Goal: find the share of C replaced by B that brings the lattice parameter a of TiTa2NbC4 (Cmmm) to 6.253 Å within 0.003 Å, using PBEsol calculations in VASP. I can run the calculation at 0, 6.25, 12.5 and 25 % and at no other setting.

The first run, at 0 %, gives 6.244 Å.

I began at one end of the available settings. The value was too low, so the only settings left to try were on one side, and I continued with 6.25 %. It gave 6.251 Å. This value is acceptable, and I stopped the search.